Lattice parameter c of Nb2VN3 (Immm) as a function of pressure

We look for the pressure at which Nb2VN3 (Immm) has a lattice parameter c of 9.0602 Å, within 0.0020 Å. The runs use PBEsol in VASP 6.6.1. Only the following settings are available for calculation: 0, 1.5, 3 and 4.5 GPa.

At 3 GPa, the first run yields 9.0754 Å. The value so far is too high. Since pressure usually shortens the lattice parameters, the next run uses 4.5 GPa. It gives 9.0615 Å. The tolerance is met, so no further run is needed.